Screening crystals of space group I4/mcm that contain sulfur by lattice parameter a

Search across 8 crystals of space group I4/mcm that contain sulfur. Target lattice parameter a: 6.85 Å ± 0.08 Å. Each candidate is run with PBEsol in VASP.

Available beforehand: mean atomic mass for every candidate.

```json
[
  {"candidate": "BaHfS3", "mean atomic mass (u)": 82.40},
  {"candidate": "SnS2", "mean atomic mass (u)": 60.94},
  {"candidate": "GeS2", "mean atomic mass (u)": 45.58},
  {"candidate": "InS", "mean atomic mass (u)": 73.44},
  {"candidate": "PbS2", "mean atomic mass (u)": 90.44},
  {"candidate": "CdGeS2", "mean atomic mass (u)": 62.29},
  {"candidate": "SiS2", "mean atomic mass (u)": 30.74},
  {"candidate": "TlS", "mean atomic mass (u)": 118.22}
]
```

For crystals of space group I4/mcm that contain sulfur, a higher mean atomic mass has mostly gone with a larger lattice parameter a in earlier results. That trend steers the selection.

SiS2 is run first and gives 5.69 Å. The result is below target, so SnS2, with a higher mean atomic mass of 60.94 u, is next. It gives 6.01 Å. Result too low. Next candidate BaHfS3, mean atomic mass 82.40 u, higher than before. Result 6.86 Å. That matches the target of 6.85 Å, so this crystal is the answer. Search closed after three runs.